The band gap across crystals that contain selenium and a match to the target

The question was which of these 10 crystals that contain selenium reaches a band gap of 0.54 eV, give or take 0.05 eV. I worked through them one by one with r2SCAN+D3(BJ) in GPAW. I should mention that the geometries were relaxed beforehand with PBE+D3(BJ).

These are the candidates, each with its known mean atomic mass:

| candidate | mean atomic mass (u) |
|---|---|
| In2SeS (P2_1/m) | 85.17 |
| Sb2Te2Se (R-3m) | 115.54 |
| Bi6Te5Se (P3m1) | 164.24 |
| In2Se3 (R-3m) | 93.31 |
| Sb2Se3 (R-3m) | 96.09 |
| GaSe (P6_3mc) | 74.35 |
| Ga3InSe4 (P3m1) | 79.98 |
| BaSe2 (I4/mmm) | 98.42 |
| AuSe3 (P4/mmm) | 108.47 |
| Ge2Se3S (Cm) | 69.04 |

From what we already know about crystals that contain selenium, a smaller band gap usually comes with a higher mean atomic mass. That guided the next pick.

The first crystal I calculated was Sb2Se3, which gave 0.00 eV. As the last result was too low, the search moved to a lower mean atomic mass and took GaSe (74.35 u), giving 1.32 eV. A straight line through the last two results puts the target at a mean atomic mass of about 87.20 u. Of the crystals left, In2SeS comes nearest (85.17 u), and it gave 1.01 eV. That was too high. I tried In2Se3 next, with a mean atomic mass of 93.31 u, which is higher, and found 0.00 eV. I've now made four runs in total and found no crystal that fits. Given the rule I followed in choosing candidates, the results point to a mean atomic mass somewhere from 85.17 u to 93.31 u, yet no remaining candidate sits in that interval. In2SeS came nearest, with 1.01 eV.